### Density of states near the Fermi level among crystals of space group I4/m that contain molybdenum

The task is to find, among 8 crystals of space group I4/m that contain molybdenum, one with a density of states near the Fermi level of 0.5 states/eV per atom, within 0.1 states/eV per atom. Candidates are calculated one by one with PBEsol in VASP. The table lists the mean nearest-neighbour distance of each candidate from earlier calculations.

| candidate | mean nearest-neighbour distance (Å) |
|---|---|
| Ni4Mo | 2.5007 |
| Cu4Mo | 2.4908 |
| Pd4Mo | 2.7014 |
| Au4Mo | 2.8170 |
| Pt4Mo | 2.7298 |
| Sr2TiMoO6 | 2.1227 |
| Li4MoO4 | 1.9104 |
| Li4MoH4 | 1.8292 |

We rely on a trend seen in crystals of space group I4/m that contain molybdenum. There, the density of states near the Fermi level is mostly higher when the mean nearest-neighbour distance is larger. The trend applies only to crystals of space group I4/m that contain molybdenum. The search begins with Pt4Mo. The result is 0.9 states/eV per atom. Since the result is too high, the next choice is Sr2TiMoO6, with a smaller mean nearest-neighbour distance of 2.1227 Å. The calculation gives 0.3 states/eV per atom. Since the result is too low, the next choice is Cu4Mo, with a larger mean nearest-neighbour distance of 2.4908 Å. The calculation gives 0.9 states/eV per atom. The range from 2.1227 Å to 2.4908 Å is where the wanted mean nearest-neighbour distance should lie. That range follows from the results so far and the rule that guided the search. It contains no untried candidate. The closest result was 0.3 states/eV per atom, for Sr2TiMoO6. The search ends here without a match.